Which of 8 sheets that contain oxygen had an electron affinity of 1.764 eV, within 0.100 eV? We calculated one candidate after another with PBEsol+D3(BJ) in GPAW. Before these calculations, the crystal structures were relaxed with PBE+D3(BJ).

From earlier calculations, the candidates had the following values of band gap:

<table>
<tr><th>candidate</th><th>form</th><th>band gap (eV)</th></tr>
<tr><td>Li4I2O</td><td>3 layers</td><td>4.238</td></tr>
<tr><td>Sb2Te2O</td><td>2 layers</td><td>0.406</td></tr>
<tr><td>TeO2</td><td>single layer</td><td>2.482</td></tr>
<tr><td>SbPO4</td><td>2 layers</td><td>3.948</td></tr>
<tr><td>LiIO4</td><td>4 layers</td><td>1.918</td></tr>
<tr><td>SnO</td><td>single layer</td><td>2.993</td></tr>
<tr><td>Bi2BrClO2</td><td>single layer</td><td>2.393</td></tr>
<tr><td>BiClO</td><td>single layer</td><td>2.658</td></tr>
</table>

We relied on a trend seen earlier for sheets that contain oxygen, where those with a larger band gap mostly had a smaller electron affinity.

The first candidate was Bi2BrClO2, with an electron affinity of 4.782 eV. The value exceeded the target, so we moved to a larger band gap and took Li4I2O (4.238 eV), which gave 1.761 eV. It met the target of 1.764 eV, so no further crystals were examined.